Finding the share of In replaced by Al that gives In6As5P (Cm) a chosen mean nearest-neighbour distance

Problem: find the share of In replaced by Al for which the calculated mean nearest-neighbour distance of In6As5P (Cm) lies within 0.005 Å of 2.451 Å. Method: PBE, in the unnamed plane-wave code. Only the following settings are available for runs: 0, 33.3, 66.7, 83.3 and 100 %.

Starting at 66.7 %, we find 2.470 Å. The value is above the target. With only one run we do not yet know the direction, so we try 33.3 % and obtain 2.509 Å.

The linear estimate from the last two runs is about 83 %. The nearest setting we can use is 83.3 %, and it yields 2.454 Å. This is within the tolerance, so 83.3 % is our answer, with a value of 2.454 Å after three runs.